Which of the crystals of space group P31m has the wanted minimum optical phonon frequency

Find which of 12 crystals of space group P31m has a minimum optical phonon frequency within 6.0 cm⁻¹ of 124.1 cm⁻¹. Each candidate is calculated in turn, using PET-MAD-S 1.6 in UPET 0.3.1. From earlier calculations, the mean nearest-neighbour distances of the candidates are as follows.

| candidate | mean nearest-neighbour distance (Å) |
|---|---|
| AlMoC | 2.068 |
| AlB2Sb3P6 | 2.214 |
| Al5GaN6 | 1.893 |
| TiMoC | 2.114 |
| Ga6SbAs5 | 2.472 |
| Al3Ga2InSb6 | 2.678 |
| AlGa3In2N6 | 1.950 |
| Ta4CN | 2.161 |
| Al2Ga3InP3N3 | 2.074 |
| Sc5AlN6 | 2.050 |
| ScAl2In3N6 | 1.987 |
| Al5GaP6 | 2.368 |

For crystals of space group P31m, earlier results show the minimum optical phonon frequency is mostly lower where the mean nearest-neighbour distance is larger. That points the way.

The calculation for Ga6SbAs5, taken first, gives 60.5 cm⁻¹.

The result is too low, so a crystal with a smaller mean nearest-neighbour distance comes next: Ta4CN, with a mean nearest-neighbour distance of 2.161 Å. It gives 81.5 cm⁻¹.

The value is too low. Moving to a smaller mean nearest-neighbour distance, AlGa3In2N6 (1.950 Å) gives 123.9 cm⁻¹.

That matches the target within the tolerance, and the search is complete after three runs.